**Band gap of SiGeO4 (Cc) as a function of biaxial strain in the (001) plane**

This experiment determines, with PBE0@PBE in GPAW, the biaxial strain in the (001) plane at which SiGeO4 (Cc) has a band gap within 0.004 eV of 6.832 eV. Structural relaxation preceded these calculations and was done with PBE. The available settings are limited to -1.6, -0.8, 0, +0.8 and +1.6 %, and each run uses one of these.

The first run is made at 0 % and gives 6.811 eV. The value falls short of the target, and one run does not show which way to go, so +1.6 % is tried next. It gives 6.762 eV. Drawing a straight line through the two latest results puts the target near -0.69 %, so the next run is at -0.8 %. It gives 6.832 eV. This meets the target of 6.832 eV within the tolerance, and the search stops here.

Each of the runs described is set out in the table that follows, in the order performed.

<table>
<tr><th>strain (%)</th><th>band gap (eV)</th></tr>
<tr><td>0</td><td>6.811</td></tr>
<tr><td>1.6</td><td>6.762</td></tr>
<tr><td>-0.8</td><td>6.832</td></tr>
</table>